The goal was to identify which of 11 crystals of space group I-4 has a band gap of 3.1 eV to within 0.1 eV. For this purpose, the band gap was calculated with optB88-vdW in SIESTA 5.4.2, one candidate after another.

The candidates and their mean nearest-neighbour distance, taken from earlier calculations, are summarised in the following table.

```
candidate	mean nearest-neighbour distance (Å)
Mg2SiGeN4	1.8751
Zn2AlPN4	1.8032
Li2ZnSnSe4	2.5143
Mg2GeSe4	2.4988
ZrHfTi2O8	1.9087
Hg2GeSe4	2.5389
Ba2SiGeN4	2.0590
Cd2SnPbP4	2.5974
Ca2SiGeN4	1.9571
BaSrNbBiO6	2.1814
Mg2VGaP4	2.3695
```

For crystals of space group I-4, a larger mean nearest-neighbour distance has mostly been found alongside a smaller band gap in earlier results, which informed the order in which candidates were examined. The initial calculation, for Cd2SnPbP4, gives 0.0 eV. The value falls short of the target, and we therefore selected Mg2SiGeN4, whose mean nearest-neighbour distance of 1.8751 Å is smaller. Its calculation gives 3.3 eV. A straight line through the last two results puts the target at a mean nearest-neighbour distance of about 1.9189 Å. Of the candidates left, ZrHfTi2O8 comes nearest, with 1.9087 Å. It gives 3.1 eV. With agreement within the tolerance, this crystal is the one sought, found after three runs.